The aim of this part of the work was to locate the strain along [100] under uniaxial stress for which the band gap of In2CdTe2Se2 (C2) equals 1.603 eV within a tolerance of 0.010 eV. The calculations were carried out with mBJ in VASP 6.6.1. Prior to these calculations, the crystal structures were relaxed with PBE. Since runs are possible only at -3, -1.5, 0, +1.5 and +3 %, the answer is restricted to these values.

We began at 0 %, where the calculation yields 1.497 eV. This value is too low, and since a single run does not show in which direction to proceed, a second calculation was performed at +1.5 %, giving 1.561 eV.

From a linear estimate through the previous two runs, the target should lie at about +2.5 %. The closest setting that can be used is +3 %, and it gives 1.607 eV. This is close enough to the target of 1.603 eV to fall within the tolerance, which ended the search.